### Crystals that contain zinc with a given effective electron mass

Which of 13 crystals that contain zinc has an effective electron mass of 0.250 mₑ, within 0.010 mₑ? The effective electron mass is calculated with PBEsol in VASP 6.6.1, one candidate at a time. The following values of minimum direct gap come from earlier calculations on the candidates.

```
candidate             minimum direct gap (eV)
Zn2AlInO5 (P6_3/mmc)                      1.6
Ca3ZnO4 (Pmm2)                            2.1
Zn2GePb2O8 (C2/m)                         0.5
Zn2Be3Cd2S7 (R3m)                         1.7
Zn2HgSe2S (I-4m2)                         0.4
TiZnI6 (R-3)                              0.5
Zn3HgSe4 (Cm)                             0.5
ZnCdSn4O10 (Amm2)                         0.9
Sc4ZnCdO8 (F-43m)                         3.0
MgZnHgTe3 (P3m1)                          0.4
Ca3ZnO4 (Pm-3m)                           1.2
Zn6Cd2SeS7 (Cm)                           1.4
Mg3Zn2CdSe6 (P3m1)                        1.2
```

Within crystals that contain zinc, earlier data link a larger minimum direct gap with a larger effective electron mass in most cases. This guides the choice, and the rule is not applied beyond crystals that contain zinc. The first candidate is Zn3HgSe4, with an effective electron mass of 0.052 mₑ. The next candidate, Ca3ZnO4 (Pm-3m), has a larger minimum direct gap of 1.2 eV and gives 0.197 mₑ. This is too low, so a crystal with a larger minimum direct gap is next: Zn6Cd2SeS7, with 1.4 eV. It gives 0.147 mₑ. Zn6Cd2SeS7 does not follow the rule of thumb, and the minimum direct gap evidently is not all that matters. The search goes on. The next candidate, Zn2Be3Cd2S7, has a larger minimum direct gap of 1.7 eV and gives 0.261 mₑ. Drawing a straight line through the last two results gives a minimum direct gap near 1.7 eV. Zn2AlInO5, with 1.6 eV, is the closest left and gives 0.246 mₑ. The search stops here, since this crystal meets the target. Total: five runs.